Which of 9 crystals of space group R3c has a degree of spin polarisation near the Fermi level of 47.55 %, within 3.00 %? To answer this, candidates are calculated one after another with PBEsol in VASP.

The table below lists the mean nearest-neighbour distance of every candidate, taken from earlier calculations.

<table>
<tr><th>candidate</th><th>mean nearest-neighbour distance (Å)</th></tr>
<tr><td>FeRuO3</td><td>1.9437</td></tr>
<tr><td>NiSbO3</td><td>2.0430</td></tr>
<tr><td>MnBiO3</td><td>2.0479</td></tr>
<tr><td>TiAlO3</td><td>1.8989</td></tr>
<tr><td>TiFeO3</td><td>1.9217</td></tr>
<tr><td>FeSbO3</td><td>1.9575</td></tr>
<tr><td>TiIrO3</td><td>1.9807</td></tr>
<tr><td>TiGaO3</td><td>1.9425</td></tr>
<tr><td>VGaO3</td><td>1.9302</td></tr>
</table>

Among crystals of space group R3c, a larger mean nearest-neighbour distance has mostly come with a lower degree of spin polarisation near the Fermi level in earlier results. The search used this to decide which candidate to try. Starting with TiGaO3, the calculated degree of spin polarisation near the Fermi level is 96.59 %. This is too high, so a crystal with a larger mean nearest-neighbour distance is next: TiIrO3, whose mean nearest-neighbour distance is 1.9807 Å. It gives 35.49 %. From a straight line through the last two results, the target should lie at a mean nearest-neighbour distance of about 1.9732 Å. FeSbO3, at 1.9575 Å, is the nearest of those left and gives 45.60 %. This crystal meets the target within the tolerance, which ended the search after three runs.